**Screening crystals that contain barium by maximum zone-centre phonon frequency without LO shift**

To find which of 13 crystals that contain barium comes within 20.00 cm⁻¹ of a maximum zone-centre phonon frequency without LO shift of 326.33 cm⁻¹, I ran MACE-MPA-0 in MACE for one candidate at a time. Below is the volume per atom of each candidate, taken from earlier calculations.

```json
[
  {"candidate": "BaAu4P2 (R-3m)", "volume per atom (Å³)": 21.6},
  {"candidate": "BaFe2BiP (I4mm)", "volume per atom (Å³)": 21.3},
  {"candidate": "BaCaYPO6 (F-43m)", "volume per atom (Å³)": 12.7},
  {"candidate": "Ba2Ti2SO5 (Pmm2)", "volume per atom (Å³)": 15.5},
  {"candidate": "Ba4MgZr5O15 (Cmmm)", "volume per atom (Å³)": 15.1},
  {"candidate": "BaSrZr2O6 (Pm)", "volume per atom (Å³)": 15.1},
  {"candidate": "Ba3Hf2TaO9 (P4/mmm)", "volume per atom (Å³)": 14.6},
  {"candidate": "BaZrAu2Se4 (Imm2)", "volume per atom (Å³)": 31.7},
  {"candidate": "BaHfN2 (R3m)", "volume per atom (Å³)": 20.2},
  {"candidate": "BaCaZr2O6 (P4/mmm)", "volume per atom (Å³)": 14.9},
  {"candidate": "BaGeO3 (P6_3mc)", "volume per atom (Å³)": 14.9},
  {"candidate": "Ba2ZnSO6 (Fm-3m)", "volume per atom (Å³)": 12.5},
  {"candidate": "Ba5Si3 (I4/mcm)", "volume per atom (Å³)": 37.0}
]
```

Earlier results for crystals that contain barium point to a rule that holds for most of them: a larger volume per atom goes with a lower maximum zone-centre phonon frequency without LO shift. The candidates were picked on that basis.

First candidate: Ba4MgZr5O15, giving 818.89 cm⁻¹. That is too high, so the next candidate has a larger volume per atom: Ba5Si3, at 37.0 Å³. It gives 338.19 cm⁻¹. This crystal is the one being sought, so the search ends after two runs.